For GaN (zinc blende), we search for the share of N replaced by As that yields a mean nearest-neighbour distance of 2.2008 Å within 0.0300 Å, running r2SCAN calculations in the unnamed code. We restrict the runs to 0, 25, 50, 75 and 100 %, and no intermediate settings are computed.

A first run at 100 % returns 2.4539 Å. With the first run at the edge of the range and its value too high, every remaining candidate lies on one side. The search turns to 75 % and obtains 2.2040 Å. The value now falls within the tolerance, which ends the search after two runs.